### Biaxial strain in the (0001) plane required for a target volume per atom of NbCoSe4 (P-6m2)

Target: a volume per atom of 19.36 Å³ for NbCoSe4 (P-6m2), within 0.02 Å³, set by biaxial strain in the (0001) plane. Runs use vdW-DF-C09 in SIESTA. The accessible settings are limited to -1.5, -1, -0.5 and 0 %.

At 0 %, the first result is 19.49 Å³. So far the value is too high, and stretching a crystal usually gives it more volume. This points to -1 %, which gives 19.24 Å³. By a straight line through the last two results, the target lies at about -0.52 %. Run at the nearest setting, -0.5 %: 19.36 Å³. The target 19.36 Å³ is met within the tolerance, which ends the search after three runs.